Runs with r2SCAN in VASP 6.6.1 determine at which biaxial strain in the (100) plane the mean nearest-neighbour distance of AlIn3N4 (Pm) equals 2.008 Å, within 0.001 Å. The available runs cover -1.5, -0.75, 0, +0.75 and +1.5 % and no other settings.

We start at 0 % and obtain 2.021 Å. The value so far is too high. Since stretching a crystal usually moves its atoms apart, the search moves to −0.75 %, which gives 2.015 Å.

From a linear estimate on the last two points, the target lies at about −1.63 %. The run at the nearest setting, −1.5 %, gives 2.009 Å. That is within the tolerance, which ends the search after three runs.

The table below lists all runs described above in the order in which they were made.

| strain (%) | mean nearest-neighbour distance (Å) |
|---|---|
| 0 | 2.021 |
| −0.75 | 2.015 |
| −1.5 | 2.009 |